Picking one of the crystals of three elements by its extinction coefficient at 589 nm

Here we ask which of 12 crystals of three elements comes within 0.020 of an extinction coefficient at 589 nm of 0.159. Calculations with PBEsol in VASP are run for one candidate after another. From earlier calculations, we already know the band gap of each candidate. The table below lists these values.

| candidate | band gap (eV) |
|---|---|
| ZnCuTe2 (P3m1) | 0.0 |
| HfGeO3 (cubic perovskite) | 1.5 |
| ZnCuS2 (P3m1) | 0.0 |
| TiSnBr6 (Fm-3m) | 1.2 |
| GeSnO3 (cubic perovskite) | 1.7 |
| Ba2CuO3 (Immm) | 0.0 |
| NaCdF3 (cubic perovskite) | 2.5 |
| PbTiO3 (cubic perovskite) | 1.6 |
| Ti3Bi4O12 (I4/mmm) | 1.7 |
| AlCuS2 (P1) | 0.8 |
| NdGaO3 (cubic perovskite) | 0.0 |
| CaW2O6 (P-31m) | 0.0 |

For crystals of three elements, earlier results point to an opposite trend: a larger band gap mostly means a lower extinction coefficient at 589 nm. That trend guides our choice.

The first candidate is Ba2CuO3, and its extinction coefficient at 589 nm comes out at 0.451.

We are too high, which points to a crystal with a larger band gap. With 0.8 eV, AlCuS2 fits, and it gives 0.173.

This crystal matches the target of 0.159, so the search ends after two runs.